We search 11 crystals of space group C222 for one with a Debye temperature of 237 K, within 20 K. Each candidate is calculated in turn with PET-OMat-S in UPET.

The mean nearest-neighbour distance of each candidate is known from previous calculations and is given in the table.

```
candidate     mean nearest-neighbour distance (Å)
Ga8AuSb                                    2.6849
ZnBeCd3Te4Se                               2.6122
Zr2TiTaSi8                                 2.6081
Hf3TaSi8                                   2.6046
Hf2TiSi6                                   2.6065
ZrTaW2Si8                                  2.5513
ZnCdHgSe3                                  2.5995
Zr2NbGe6                                   2.7242
TaNb3Si8                                   2.5667
Zn3Te2Se                                   2.6248
NiAgSn8                                    2.7541
```

The choice is guided by a trend seen in earlier results for crystals of space group C222: a larger mean nearest-neighbour distance mostly means a lower Debye temperature.

First we calculate Ga8AuSb and obtain 142 K.

Since the value is too low, we move to Zn3Te2Se, which has a smaller mean nearest-neighbour distance (2.6248 Å). The result is 243 K.

This is the crystal we were after, which ends the search after two runs.